To find which of 12 crystals of three elements has a bulk modulus of 62 GPa within 9 GPa, I calculated the bulk modulus for one candidate at a time with PBEsol in VASP. The volume per atom of every candidate is available from previous calculations, listed below.

```
candidate         volume per atom (Å³)
SrMgSe2 (P4/mmm)                25.715
NaCuSe (P4/nmm)                 18.415
Zr2CN (Pmmm)                    12.303
Cs2SiF6 (Fm-3m)                 19.100
SiCO4 (F-43m)                   13.379
TiCO4 (F-43m)                   16.300
ZnPt6Sn (Fm-3m)                 15.323
Zr2HfB6 (R-3m)                   9.970
Ti2N2O (Cc)                     10.321
MnFeTe2 (P-3m1)                 18.694
KLi3Br4 (Pm-3m)                 25.015
CaCd2As2 (P-3m1)                23.517
```

Earlier results for crystals of three elements show that those with a larger volume per atom mostly have a lower bulk modulus. That is a useful guide when choosing the next candidate. I started with Zr2CN, which gives 251 GPa. That is too high, so the next candidate should have a larger volume per atom: CaCd2As2, with 23.517 Å³. It gives 56 GPa. With 56 GPa, CaCd2As2 is close enough to 62 GPa. The search needed two runs.